Locating the biaxial strain in the (001) plane at which In4Sb2AsP (I-4) attains a target density

At what biaxial strain in the (001) plane does In4Sb2AsP (I-4) attain a density of 5.696 g/cm³, to within 0.007 g/cm³? Calculations with LDA in VASP are used to answer this. Calculations are available only at the following settings: -1.5, -0.75, 0, +0.75 and +1.5 %.

At 0 %, the initial calculation yields 5.659 g/cm³. The result up to this point is too low. Given that stretching a crystal usually lowers its density, the setting −1.5 % is examined next. It gives 5.735 g/cm³. A straight line through the last two results reaches the target at about −0.73 %. The nearest available setting, −0.75 %, gives 5.695 g/cm³. The target of 5.696 g/cm³ is thereby met within the tolerance, and the search stops here.